Among 11 crystals that contain hydrogen, we look for a band gap of 4.381 eV within 0.100 eV, computing each candidate with LDA in Quantum ESPRESSO. We first relax all structures with PBE+D3(BJ) and then run the calculations on them. For each candidate we already know the mean atomic mass, given below:

```
candidate   structure  mean atomic mass (u)
Cs2CaH2Cl2     P4/mmm                 54.12
LiHO           P4/nmm                  7.98
AlH3O3         P2_1/c                 11.14
SrHCl          P4/nmm                 41.36
LiHO           P2_1/m                  7.98
H6CNF             R3m                  5.67
CdH2O2          P-3m1                 29.28
SrHI           P4/nmm                 71.84
Mg4H2O5         P-3m1                 16.29
HfSb2H2O6       P-3m1                 47.27
SrHBr          P4/nmm                 56.18
```

Among crystals that contain hydrogen, a higher mean atomic mass has mostly gone together with a smaller band gap in earlier results, and the search makes use of this.

The first candidate is H6CNF, and its band gap comes out as 5.883 eV. This is too high, so we take a crystal with a higher mean atomic mass next: CdH2O2, whose mean atomic mass is 29.28 u. It gives 1.458 eV. From a linear estimate through the last two points, the target lies at a mean atomic mass of about 13.68 u. AlH3O3, at 11.14 u, comes closest and returns 5.401 eV. Drawing a straight line through the last two results, we expect the target at a mean atomic mass of about 15.83 u. The nearest candidate left is Mg4H2O5 (16.29 u), which yields 4.328 eV. With its value inside the tolerance around the target of 4.381 eV, this crystal completes the search after four runs.